This search seeks the biaxial strain in the (0001) plane for which Al5InN6 (P31m) has an in-plane stress of 10.51 GPa, with a tolerance of 1.00 GPa. Each run is a PET-OMAD-S calculation performed in UPET. Calculations are available only at the following settings: -3, -1.5, +1.5 and +3 %.

The initial setting is -3 %. This gives -13.25 GPa. The result up to this point is too low. Given that more stretching needs more tensile stress, the setting +1.5 % is examined next. It gives 5.73 GPa.

The last two results, joined by a straight line, point to about +2.6 %. Calculation at the nearest available setting, +3 %, returns 10.64 GPa. With this result inside the tolerance, the search is complete after three runs.